## Mean nearest-neighbour distance of AlGa3O6 (R3) as a function of biaxial strain in the (0001) plane

The mean nearest-neighbour distance of AlGa3O6 (R3) was to be brought to 1.930 Å, within 0.002 Å, by choice of the biaxial strain in the (0001) plane. The runs used PBEsol in Quantum ESPRESSO. The set of settings was fixed in advance at 0, +1, +2 and +3 %, so runs could be made at these values only.

The run at 0 % came first and gave 1.909 Å.

With the value so far too low, the search moved to the side indicated by the physics, because stretching a crystal usually moves its atoms apart. The run at +1 % gave 1.919 Å.

From the last two runs, a linear estimate pointed to about +2.1 %. At +2 %, the nearest setting available, the result was 1.931 Å.

This was close enough to 1.930 Å, and the search was closed after three runs.